## Finding a crystal of a chosen Young's modulus among crystals that contain oxygen

A search is made among 13 crystals that contain oxygen for a Young's modulus of 100.32 GPa, within 3.00 GPa. One candidate at a time is calculated, with PBE+D3(BJ) in the unnamed code. Earlier calculations give the following values of volume per atom for the candidates.

```
candidate  structure  volume per atom (Å³)
CeSO            P3m1                 19.39
ZnSnO2            Pm                 16.51
WMoO4          P-6m2                 11.49
Bi3Te2O        P-3m1                 27.72
NiO2           P-3m1                 10.12
LaY3I4O4        I4mm                 23.97
ZrHfSi2O8       C2/m                 12.55
SnPbO2          P4mm                 18.70
SnSb2O6           R3                 15.01
P4S3O3            C2                 18.43
Nb2Mo2O11       R-3m                 15.68
WMoS2O2        P-6m2                 14.32
LaBiTe2O      P4/nmm                 28.65
```

Among crystals that contain oxygen, a larger volume per atom has mostly gone with a lower Young's modulus in earlier results. The choice is guided by this.

First candidate: SnSb2O6. Result: 46.11 GPa.

The result is too low, so a crystal with a smaller volume per atom is taken next: NiO2, with 10.12 Å³. It gives 102.09 GPa.

With this, a crystal matching the target of 100.32 GPa is identified. The search ends here.